Which of these 8 crystals of three elements has an entropy at 298 K of 21.9 J/(K·mol of atoms), to within 0.9 J/(K·mol of atoms)? We find out by calculating candidates one after another with r2SCAN in VASP 6.6.1.

We already have the volume per atom of every candidate from earlier calculations. The table sums it up.

| candidate | structure | volume per atom (Å³) |
|---|---|---|
| Be2TeSe | I-42d | 19.855 |
| Si3GeO8 | Pmmm | 8.181 |
| GaCuSe2 | I-42d | 21.836 |
| K2PtCl4 | P4/mmm | 29.013 |
| AlGaNi2 | Heusler | 11.786 |
| TiAlN2 | P4/mmm | 9.030 |
| B2SbAs | R3m | 15.952 |
| Sc2AlN3 | P-3m1 | 10.390 |

The choice is guided by earlier results for crystals of three elements, where a larger volume per atom usually came with a higher entropy at 298 K.

The first candidate is Si3GeO8, and its entropy at 298 K comes out at 9.3 J/(K·mol of atoms). That is too low, so we move to a crystal with a larger volume per atom: B2SbAs, at 15.952 Å³. It gives 17.9 J/(K·mol of atoms). Linear estimate from the last two results: a volume per atom of about 19.566 Å³. Among the candidates left, Be2TeSe is closest (19.855 Å³) and gives 24.0 J/(K·mol of atoms). Summary of where the search ended: after three runs, the results and the guiding rule point to a volume per atom between 15.952 Å³ and 19.855 Å³. None of the candidates we have not yet tried sits in that window. For reference, the nearest value we found was 24.0 J/(K·mol of atoms), for Be2TeSe.